Using HSE06 in PySCF, we search for the pressure at which the minimum direct gap of ScInN2 (P4/mmm) equals 1.88 eV within 0.02 eV. For the geometry, we used structures that had already been relaxed with PBEsol. Keep in mind that runs exist for 0, 3, 6 and 12 GPa only.

At 6 GPa, the first calculation gives 2.16 eV. Too high so far. Since one run says nothing about the direction, we add a run at 12 GPa. It gives 2.21 eV. The last step went the wrong way, so the next run is on the other side, at 0 GPa. It gives 1.87 eV. We are within the tolerance now, so the search stops here after three runs.